We search 13 crystals that contain aluminium for an effective electron mass of 1.460 mₑ, within 0.050 mₑ. Each candidate needs its own calculation. These use revPBE in GPAW. Previous calculations provide the minimum direct gap for all candidates. They are listed in the following table.

```
candidate  structure  minimum direct gap (eV)
LuAl2GaO6         R3                      3.6
CaHfAl2O6     P4/mmm                      2.9
AlGaInP3        Imm2                      1.3
AlInO3          R-3c                      2.0
LaLuAl2O6        R32                      4.9
Al2GaInO6         R3                      3.0
HfAl2PbO6     P4/mmm                      3.0
ScAlGaN3        Imm2                      2.0
ScAl2GaO6         R3                      4.1
YAlGaN3         Imm2                      1.3
LaYAl2O6         R32                      4.7
LaAl2BiO6        R32                      2.7
GaAlP2          P3m1                      1.5
```

The choice is guided by earlier results for crystals that contain aluminium. In those, the minimum direct gap and the effective electron mass mostly increase together. A larger minimum direct gap therefore points to a larger effective electron mass.

We begin with ScAl2GaO6, which gives 0.420 mₑ.

Too low. We move to a larger minimum direct gap and choose LaLuAl2O6 (4.9 eV). The result is 1.985 mₑ.

By a straight line through the last two results, we need a minimum direct gap of about 4.6 eV. LaYAl2O6 has 4.7 eV, the nearest value left. Its result is 1.444 mₑ.

The value agrees with 1.460 mₑ within the tolerance. So this crystal is the one we wanted.